**The surface energy of films that contain aluminium: a screening study**

To identify which of 12 films that contain aluminium has a surface energy of 1.308 J/m², within 0.010 J/m², candidates are calculated singly with EAM in LAMMPS 22 Jul 2025. Previously calculated values of mean nearest-neighbour distance are as follows.

```
candidate,crystal structure,film,mean nearest-neighbour distance (Å)
Al5Ni(100),Cmmm,7.8 Å,2.599
TaAl3(100),I4/mmm,5.8 Å,2.740
Al5Cu(001),P2/m,6.7 Å,2.664
AlAg(11-20),R-3m,7.3 Å,2.774
Al2CuAg(11-20),R3m,7.2 Å,2.661
Al5NiAg2(110),Pmm2,9.3 Å,2.728
AlCuAg(11-20),P3m1,4.2 Å,2.610
Al3Ni(11-20),R-3m,5.6 Å,2.543
Al2Cu(100),I4/mcm,12.0 Å,2.512
AlCu3(010),P2_1/m,6.7 Å,2.523
TiAl2(001),I4_1/amd,12.1 Å,2.816
Al2CuAg2(010),Immm,3.9 Å,2.723
```

As a guide, earlier data on films that contain aluminium show that the surface energy is mostly lower for those whose mean nearest-neighbour distance is larger.

The search starts with TaAl3(100), which gives 1.058 J/m². This is below the target, so the next candidate has a smaller mean nearest-neighbour distance: Al5Ni(100), with a mean nearest-neighbour distance of 2.599 Å. It gives 1.117 J/m². Too low. Moving to a smaller mean nearest-neighbour distance, the next candidate is Al2Cu(100) (2.512 Å), with a result of 1.306 J/m². This matches the target within the tolerance, so this crystal is the one sought.